The volume per atom across crystals that contain niobium and the search for a chosen value

Calculations with PBEsol in VASP 6.6.1 are used to search 11 crystals that contain niobium for one whose volume per atom comes to 14.76 Å³, allowing a deviation of 0.40 Å³, with one candidate calculated at a time. The table below lists the candidates together with their mean atomic mass, which is already known.

\begin{tabular}{lr}
\hline
candidate & mean atomic mass (u) \\
\hline
Hf2TiNbN4 (Pmmm) & 69 \\
CsNb2InO7 (P4/mmm) & 50 \\
Ca2HfNbO6 (P4/mmm) & 45 \\
LaNbSe4 (C2/c) & 91 \\
NbW3Si4 (Pmm2) & 95 \\
Nb2GaCo3 (P6\_3/mmc) & 72 \\
Zr5Nb (Pmm2) & 92 \\
NbAlO4 (P2\_1) & 31 \\
NbGaSe2O2 (Cmmm) & 59 \\
HfNbP2 (P-6m2) & 83 \\
Nb6CN5 (C2/m) & 53 \\
\hline
\end{tabular}

Among crystals that contain niobium, a higher mean atomic mass has mostly gone together with a larger volume per atom in earlier results, which provides a guide for the search. The first crystal calculated is NbAlO4, which gives 9.77 Å³. Because the value is below the target, CsNb2InO7 is tried next, since its mean atomic mass of 50 u is higher. It returns 15.08 Å³. This is accordingly the crystal that the search set out to find.